## Selecting from crystals of four elements a crystal with a wanted maximum zone-centre phonon frequency without LO shift

Which of these 8 crystals of four elements reaches a maximum zone-centre phonon frequency without LO shift of 637.45 cm⁻¹, within 20.00 cm⁻¹? Candidates are calculated singly with MACE-MPA-0 in MACE. Below, mean nearest-neighbour distance for each candidate, taken from earlier calculations.

| candidate | structure | mean nearest-neighbour distance (Å) |
|---|---|---|
| Mg2TiGeSe6 | R3 | 2.521 |
| Zn5CdSeS5 | P3m1 | 2.383 |
| Li4MgPbO4 | C2/m | 1.996 |
| Sr2HfFeO6 | Fm-3m | 2.154 |
| Ba2HfPbO6 | Fm-3m | 2.279 |
| V4Ni4Si3Ge | Pm | 2.345 |
| La2GaInO6 | R-3 | 2.098 |
| Li2Ta3MnO8 | R3m | 2.032 |

Guide: in earlier results for crystals of four elements, the maximum zone-centre phonon frequency without LO shift is mostly lower where the mean nearest-neighbour distance is larger.

Calculating Zn5CdSeS5 first yields a maximum zone-centre phonon frequency without LO shift of 313.42 cm⁻¹. Since the value is too low, Li2Ta3MnO8 follows, its mean nearest-neighbour distance being smaller at 2.032 Å. It yields 705.08 cm⁻¹. Linear estimate from the last two results: a mean nearest-neighbour distance of about 2.093 Å. The closest remaining candidate is La2GaInO6, at 2.098 Å. It gives 629.26 cm⁻¹. The search ends here: this crystal is the one sought, after three runs.